### Selection of crystals that contain cadmium by formation energy

This search looked among 13 crystals that contain cadmium for one with a formation energy of -0.5962 eV/atom, within 0.0600 eV/atom. Candidates were calculated one after another using MACE-MPA-0 in MACE.

The mean nearest-neighbour distance of each candidate was known from earlier calculations and is listed below.

| candidate | structure | mean nearest-neighbour distance (Å) |
|---|---|---|
| MgCd4Te5 | Imm2 | 2.86 |
| SrCd | CsCl type | 3.53 |
| Zn3CdTe4 | P3m1 | 2.71 |
| Mg3ZnCd2O6 | P1 | 2.02 |
| MgCdC2O6 | R-3 | 1.48 |
| ZnCd5Se4S2 | R3 | 2.54 |
| K2CdSe2O6 | R-3m | 1.99 |
| TiCdTeO2 | P4/mmm | 2.28 |
| InCd2O | Cmcm | 2.55 |
| YCd4SbSO3 | P4mm | 2.34 |
| AlCdS2Cl | P2/m | 2.47 |
| Mn3CdSe4 | P3m1 | 2.60 |
| CdSiGeSnO7 | P1 | 1.77 |

Among crystals that contain cadmium, a larger mean nearest-neighbour distance mostly went with a higher formation energy in earlier results, and the search made use of this.

First, AlCdS2Cl was calculated, giving -0.7842 eV/atom. Being too low, this pointed to a crystal with a larger mean nearest-neighbour distance. The choice was Mn3CdSe4, with 2.60 Å, and it gave -0.4707 eV/atom. The straight line through the two latest results met the target at a mean nearest-neighbour distance of about 2.55 Å, and InCd2O, at 2.55 Å, was the nearest candidate left. It gave -0.4708 eV/atom. This was too high, so a crystal with a smaller mean nearest-neighbour distance came next: ZnCd5Se4S2, with a mean nearest-neighbour distance of 2.54 Å. It gave -0.6546 eV/atom. The search ended here, since this crystal was the one being looked for.